Target: a Fermi velocity of 1.752 ×10⁵ m/s, within 0.300 ×10⁵ m/s. Candidates: 12 crystals with the half-Heusler structure. Each is calculated in turn with PBEsol in CP2K 2026.2.

The mean nearest-neighbour distance of each candidate is known from earlier calculations. The values are listed below.

```json
[
  {"candidate": "PtRhSi", "mean nearest-neighbour distance (Å)": 2.44},
  {"candidate": "MgCuBi", "mean nearest-neighbour distance (Å)": 2.78},
  {"candidate": "RuSiGe", "mean nearest-neighbour distance (Å)": 2.51},
  {"candidate": "MnPdSb", "mean nearest-neighbour distance (Å)": 2.68},
  {"candidate": "ZnHgAs", "mean nearest-neighbour distance (Å)": 2.79},
  {"candidate": "MnPtSb", "mean nearest-neighbour distance (Å)": 2.69},
  {"candidate": "NiPtSi", "mean nearest-neighbour distance (Å)": 2.41},
  {"candidate": "LiMgBi", "mean nearest-neighbour distance (Å)": 2.85},
  {"candidate": "CoNiSi", "mean nearest-neighbour distance (Å)": 2.30},
  {"candidate": "PtMoSi", "mean nearest-neighbour distance (Å)": 2.55},
  {"candidate": "InNiSn", "mean nearest-neighbour distance (Å)": 2.69},
  {"candidate": "VNiAs", "mean nearest-neighbour distance (Å)": 2.41}
]
```

Guide for the search: earlier results for crystals with the half-Heusler structure. In these, the Fermi velocity is mostly higher where the mean nearest-neighbour distance is larger.

1. The search starts with InNiSn. The calculated Fermi velocity is 8.845 ×10⁵ m/s.
2. Since the value is too high, CoNiSi follows. Its mean nearest-neighbour distance of 2.30 Å is smaller. The calculation gives 1.925 ×10⁵ m/s.

This crystal matches the target of 1.752 ×10⁵ m/s. The search is complete after two runs.